# Finding a crystal with a set electron affinity among films with (100) faces

Goal: find, among 9 films with (100) faces, a crystal whose electron affinity is 1.31 eV give or take 0.10 eV. Method: HSE06, code: unnamed code, one crystal per run. Before these calculations, all structures had been relaxed with r2SCAN. From earlier calculations we already know the band gap of every candidate. Here they are:

| candidate | crystal structure | film | band gap (eV) |
|---|---|---|---|
| Mg4NiO5(100) | C2/m | 17.1 Å | 0.466 |
| Li2MgZrO4(100) | I-4m2 | 4.2 Å | 5.081 |
| In2AgAsSe2(100) | I-4m2 | 8.5 Å | 0.513 |
| Al2CuAsSe2(100) | I-4m2 | 7.9 Å | 0.809 |
| GaIn4Sb5(100) | I-4m2 | 9.3 Å | 1.171 |
| RhP2(100) | P2_1/c | 10.6 Å | 0.316 |
| HfGeSe(100) | P4/nmm | 7.4 Å | 0.173 |
| Sc2GaN3(100) | Cmc2_1 | 5.4 Å | 1.885 |
| Ag2S3(100) | Fdd2 | 6.0 Å | 1.775 |

Earlier results tell us that for films with (100) faces, the electron affinity is mostly smaller when the band gap is larger. That guides the choice here.

The first candidate is Mg4NiO5(100). Its electron affinity comes out as 3.62 eV.

Above target, so we go to Sc2GaN3(100), whose band gap is larger at 1.885 eV. Result: 1.78 eV.

That is too high, so next we take a crystal with a larger band gap: Li2MgZrO4(100), whose band gap is 5.081 eV. It gives 1.18 eV.

Closing this search with no result. The band gap we need lies between 1.885 eV and 5.081 eV, judging from the results and from the rule we used to choose candidates. There is no candidate left untried in that range. Our best result was 1.18 eV, obtained for Li2MgZrO4(100).